At which strain along [001] under uniaxial stress does the band gap of ZrSi4GeN8 (Pm) reach 2.32 eV? A deviation of 0.01 eV is allowed. The runs use PBE in VASP. The settings at which a calculation may be performed are restricted to 0, +1, +2 and +3 %.

A first calculation at 0 % gives 2.48 eV. The first value was too high. It came from a setting at the end of the range. Every other setting lies on the same side. We try +2 % and get 2.37 eV. A linear estimate from the last two runs points to about +2.9 %. The run at +3 % is the nearest possible. Its value is 2.31 eV. At +3 % the value is 2.31 eV. That is within the tolerance. The search is done after three runs.